The goal is a crystal with an effective electron mass of 0.511 mₑ. A deviation of up to 0.030 mₑ is accepted. There are 8 crystals that contain lead to choose from. We calculate them one by one with WC in Quantum ESPRESSO 7.5. These calculations start from structures relaxed beforehand with PBE.

Earlier calculations give the band gap of each candidate. The table lists these values.

| candidate | band gap (eV) |
|---|---|
| Ba2TiPbO6 (Fm-3m) | 1.27 |
| Si5PbN8 (R-3m) | 0.84 |
| Pb3SeS2 (I4/mmm) | 0.33 |
| Ba2TiPbO6 (Amm2) | 0.51 |
| HfGePb2N4 (Cm) | 1.77 |
| CdPbTe2 (P3m1) | 0.42 |
| HfAl2PbO6 (Imm2) | 3.07 |
| MnHgPb2O4 (P4/mmm) | 0.31 |

Earlier results for crystals that contain lead show that those with a larger band gap mostly have a larger effective electron mass. This guides the choice of candidate.

1. For Si5PbN8, the first candidate, the effective electron mass is 0.287 mₑ.
2. The result is too low. We turn to a larger band gap and choose Ba2TiPbO6 (Fm-3m) (1.27 eV). It yields 0.365 mₑ.
3. The last two results suggest, on a straight line, a band gap of about 2.07 eV. So HfGePb2N4 comes next, with 1.77 eV. It gives 0.528 mₑ.

This crystal meets the target of 0.511 mₑ. No more candidates need testing.